## Finding the strain along [0001] under uniaxial stress that gives TaVC2 (R-3m) a chosen mean nearest-neighbour distance

Calculations with TPSS in VASP are used to find out at which strain along [0001] under uniaxial stress the mean nearest-neighbour distance of TaVC2 (R-3m) equals 2.1508 Å, within 0.0004 Å. Only the following settings are available for runs: 0, +0.75, +1.5 and +2.25 %.

The first run, at 0 %, gives 2.1454 Å. Our current result is too low. We know that stretching a crystal usually moves its atoms apart, and this tells us to move to +1.5 %. There the value is 2.1508 Å. This result is close enough to the target of 2.1508 Å, and we stop here after two runs.